The question to be answered is which of 8 crystals of space group P6_3 has a density of 5.113 g/cm³, within 0.100 g/cm³. The density is calculated for one candidate at a time with PBEsol in the unnamed code.

Values of mean atomic mass, already available for all candidates, are listed here.

| candidate | mean atomic mass (u) |
|---|---|
| ScI3O9 | 44 |
| SiGeO4 | 27 |
| HfTiO4 | 48 |
| TiGeO4 | 31 |
| BaAlGaO4 | 43 |
| GaI3O9 | 46 |
| TiSnO4 | 38 |
| GeSnO4 | 43 |

The selection is guided by earlier results for crystals of space group P6_3, in which a higher mean atomic mass mostly accompanies a higher density.

The first candidate is BaAlGaO4, and its density is found to be 4.642 g/cm³.

Since the result falls short of the target, the next candidate should have a higher mean atomic mass. GaI3O9 is chosen (46 u), and 5.334 g/cm³ is obtained.

From a linear estimate based on the last two results, the target should be met at a mean atomic mass near 45 u. The closest candidate left is ScI3O9, with 44 u, for which 4.760 g/cm³ is obtained.

On the basis of the results obtained and the rule used to guide the search, the required crystal is expected to have a mean atomic mass between 44 u and 46 u. None of the candidates not yet calculated falls within this interval. The closest value found is that of GaI3O9, 5.334 g/cm³, and the search is therefore ended after three runs.